The question is which of 12 crystals of space group Pnma has a formation energy of -2.64 eV/atom, within 0.10 eV/atom. The formation energy is calculated with PBE in CP2K 2026.2, one candidate at a time.

The mean nearest-neighbour distance of every candidate is available from previous calculations, listed below.

| candidate | mean nearest-neighbour distance (Å) |
|---|---|
| HfMoSi | 2.5865 |
| In2O3 | 2.1506 |
| TiO2 | 1.8375 |
| NaLiO | 2.1166 |
| YAlO3 | 1.9883 |
| Al2SnO5 | 1.8198 |
| CoPdAs | 2.3992 |
| LiTaO3 | 1.9393 |
| CoGe | 2.3536 |
| CdSnO3 | 2.1484 |
| TiB | 2.0818 |
| PbZrO3 | 2.2208 |

Earlier results for crystals of space group Pnma show that those with a larger mean nearest-neighbour distance mostly have a higher formation energy. That is a useful guide when choosing the next candidate. First up is NaLiO, with a formation energy of -1.48 eV/atom. Too high. A smaller mean nearest-neighbour distance should help, so TiO2 is next, with a mean nearest-neighbour distance of 1.8375 Å, and it gives -3.02 eV/atom. A linear estimate from the last two results suggests a mean nearest-neighbour distance of about 1.9064 Å. Among those left, LiTaO3 is closest with 1.9393 Å. Its result is -2.68 eV/atom. So this crystal is the one, found after three runs.